**Screening films that contain arsenic for a target ionisation energy**

We are given 13 films that contain arsenic and wish to find one whose ionisation energy lies within 0.02 eV of 5.64 eV. The ionisation energy is computed for a single candidate at a time, with LDA in VASP 6.6.1. It should be borne in mind that the atomic positions and cell shapes come from a prior relaxation with PBE.

For each candidate the band gap has been calculated before, and the values are listed in the table.

| candidate | crystal structure | film | band gap (eV) |
|---|---|---|---|
| AlGa2As3(100) | I-4m2 | 10.2 Å | 0.757 |
| AlAs(110) | zinc blende | 4.1 Å | 1.874 |
| B7As2P5(110) | – | 11 Å, As at the surface | 0.250 |
| InAs(110) | zinc blende | 17.5 Å | 0.229 |
| AlBAs2(110) | C2/m | 3.5 Å | 0.223 |
| GaAlAs2(11-20) | R3m | 4.1 Å | 1.665 |
| GaAs(110) | zinc blende | 22.4 Å | 0.410 |
| CaAl2GaAs(11-20) | P3m1 | 4.2 Å | 0.640 |
| GaIn2SbAs2(11-20) | P3m1 | 6.6 Å | 0.336 |
| LiGaAsI(11-20) | R3m | 12.4 Å | 0.987 |
| AlIn2As3(100) | I-4m2 | 6.4 Å | 0.330 |
| Al3GaInAs5(11-20) | R3m | 8.2 Å | 1.085 |
| Ga2AsN(11-20) | R3m | 7.3 Å | 0.441 |

Among films that contain arsenic, a larger band gap has mostly gone with a higher ionisation energy in earlier results, and this guides which candidate to try.

We begin with AlBAs2(110), and its ionisation energy is found to be 5.06 eV.

Since the value is too low, we choose Al3GaInAs5(11-20), with a larger band gap of 1.085 eV, and obtain 5.39 eV.

The straight line through the last pair of results reaches the target at a band gap of about 1.738 eV. We therefore take GaAlAs2(11-20), whose band gap is 1.665 eV, and find 5.64 eV.

This crystal is therefore the one we wanted, found after three runs.